Adjustment of thickness of a film with (110) faces for a prescribed band gap of CdS (zinc blende)

At which thickness of a film with (110) faces does the band gap of CdS (zinc blende) reach 2.07 eV, within 0.02 eV? This is determined by calculations with PW91 in GPAW. The geometries were taken from an earlier relaxation with PBEsol. No settings other than 4.2, 6.2, 8.3 and 10.4 Å were considered in the calculations.

First, a run at 8.3 Å is performed, giving 1.69 eV.

This is too low, and the direction cannot be told from one run, so a second run is made at 10.4 Å, giving 1.58 eV.

Since the last step was in the wrong direction, the next run is made at 4.2 Å, on the opposite side. It yields 2.06 eV.

This value lies within the tolerance, so the search was concluded after three runs.